We want the strain along [001] under uniaxial stress at which ZrTiTe4 (P2/m) has a mean nearest-neighbour distance of 2.8072 Å, with a tolerance of 0.0006 Å. Each run is a rev-vdW-DF2 calculation in VASP. Runs can be done at -2, -1, 0, +1 and +2 %, and at no other setting.

Starting at 0 %, the calculation gives 2.8099 Å. The next run uses -1 % and gives 2.8070 Å. This choice follows from two facts: the value so far is too high, and stretching a crystal usually moves its atoms apart. The value is close enough to the target of 2.8072 Å, so no further run is needed.